**Picking a crystal with a set maximum zone-centre phonon frequency without LO shift from crystals that contain tungsten**

The question is which of 14 crystals that contain tungsten has a maximum zone-centre phonon frequency without LO shift of 728.55 cm⁻¹, within 20.00 cm⁻¹. To answer it, the maximum zone-centre phonon frequency without LO shift is calculated with PBEsol in VASP, one candidate after the other. For each candidate, the mean nearest-neighbour distance is already available from earlier calculations.

```
candidate,mean nearest-neighbour distance (Å)
WMoSi (R3m),2.658
TiWGe (I4mm),2.707
WSiGe (P4/nmm),2.597
CuW (P4/mmm),2.615
NiRuWMo (Pmm2),2.637
AlCoIrW (P4mm),2.522
WO3 (P4/ncc),1.837
TaWSi (P3m1),2.557
TaFe2W (Heusler),2.599
WMo3Si8 (Immm),2.586
WO2 (rutile),1.969
HfWSi (Pnma),2.570
AlWC2 (P-6m2),2.024
VWN2 (P-6m2),2.105
```

Earlier results for crystals that contain tungsten show that those with a larger mean nearest-neighbour distance mostly have a lower maximum zone-centre phonon frequency without LO shift. This guides the choice of candidates.

We start with TaFe2W, which gives 208.86 cm⁻¹. Since the value is too low, we turn to AlWC2, with a smaller mean nearest-neighbour distance of 2.024 Å. The result is 722.95 cm⁻¹. This meets the target: AlWC2 gives 722.95 cm⁻¹.